The question is at which pressure the volume per atom of Hf2Ti3SiCN3 (Imm2) reaches 12.32 Å³, within 0.02 Å³. I answer it with PBEsol calculations in VASP. I can run the calculations only at the following settings: 0, 1.5, 3, 4.5 and 6 GPa.

My first calculation is at 6 GPa, with a result of 12.08 Å³. The result so far is too low. Since pressure lowers the volume per atom, I move to 4.5 GPa, which gives 12.20 Å³. The linear estimate from the last two runs is about 3.0 GPa. The closest setting is 3 GPa. It gives 12.32 Å³. The result lies within the tolerance. I end the search after three runs.

The following table records each of the runs above, in the order in which they were made.

```
pressure (GPa)  volume per atom (Å³)
6                              12.08
4.5                            12.20
3                              12.32
```